Task: find the share of Si replaced by Ge at which the Debye temperature of Mg2Si (antifluorite) reaches 463.3 K, within 5.0 K. Calculations with PET-OMAD-S in UPET 0.3.1 answer this. The available settings are limited to 0, 25, 50 and 75 %. No other values can be run.

Run 1 is at 75 %: 427.5 K. The opening run at the end of the available range fell short of the target. With one side excluded, 50 % is tried next. It gives 459.8 K. The result lies within the tolerance, and no further runs are needed.